Search among 13 crystals of space group P2_1 for a formation energy of -0.54 eV/atom, within 0.10 eV/atom. Method: LDA in SIESTA, one candidate per run.

Previously calculated mean nearest-neighbour distances of the candidates are as follows.

| candidate | mean nearest-neighbour distance (Å) |
|---|---|
| PdIrGe2 | 2.5663 |
| HfNbO4 | 2.0462 |
| ZrHfO4 | 2.0624 |
| CoPdGe2 | 2.3924 |
| PdWGe2 | 2.5310 |
| HfMoO4 | 2.0256 |
| CoPdSi2 | 2.3651 |
| RuMoGe2 | 2.4580 |
| WMoGe2 | 2.4784 |
| Mg2SiGeN4 | 1.8469 |
| NiPdSi2 | 2.3885 |
| CoPtGe2 | 2.3893 |
| MgCd2Se2S | 2.4963 |

The choice relies on earlier results for crystals of space group P2_1: where the mean nearest-neighbour distance is larger, the formation energy is mostly higher. Candidate 1, Mg2SiGeN4: formation energy -1.36 eV/atom. The value is too low. HfMoO4, with a larger mean nearest-neighbour distance of 2.0256 Å, comes next and gives -3.06 eV/atom. The result for HfMoO4 moved away from the target, against the rule of thumb. Mean nearest-neighbour distance is not all that counts. The search continues. With the result too low, we turn to RuMoGe2, which has a larger mean nearest-neighbour distance (2.4580 Å). Result: -0.19 eV/atom. A straight line through the last two results puts the target at a mean nearest-neighbour distance of about 2.4053 Å. Nearest among those left: CoPdGe2 (2.3924 Å), giving -0.24 eV/atom. By a linear estimate from the last two results, the target lies at about 1.9988 Å in mean nearest-neighbour distance. Next is HfNbO4 (2.0462 Å): -3.49 eV/atom. From a straight line through the last two points, the target corresponds to a mean nearest-neighbour distance of about 2.3604 Å. CoPdSi2, at 2.3651 Å, comes nearest among those left and yields -0.54 eV/atom. This crystal is the one sought. Search complete.